Question: which of 12 crystals that contain calcium reaches a mean nearest-neighbour distance of 2.664 Å, to within 0.030 Å? Candidates are run one after another with PBE in GPAW.

Here is the mean atomic mass of every candidate, known beforehand:

| candidate | mean atomic mass (u) |
|---|---|
| CaTi2PbO6 (P4mm) | 44 |
| CaTi4S8 (R-3m) | 38 |
| Ca2HN (P-3m1) | 24 |
| Ca3TlN (Pm-3m) | 68 |
| Ca2ZrTiO6 (Fm-3m) | 32 |
| CaFe2P2 (I4/mmm) | 43 |
| CaCu2Ge2 (I4/mmm) | 62 |
| CaGa2 (P6_3/mmc) | 60 |
| CaZrCo10 (P6/mmm) | 60 |
| CaMgH4 (P2_1/m) | 11 |
| CaGa3Si (I4mm) | 55 |
| CaSnO3 (cubic perovskite) | 41 |

Among crystals that contain calcium, a higher mean atomic mass has mostly gone with a larger mean nearest-neighbour distance in earlier results, and the search uses that as a guide. We start with Ca2HN, which gives 2.479 Å. Since that is too low, we pick CaTi4S8, whose mean atomic mass is higher at 38 u. Its result is 2.464 Å. That went the wrong way: CaTi4S8 is further from the target, which shows that the mean atomic mass doesn't decide everything. We carry on. Since that is too low, we pick CaGa3Si, whose mean atomic mass is higher at 55 u. Its result is 2.690 Å. This is the crystal the search was after, found after three runs.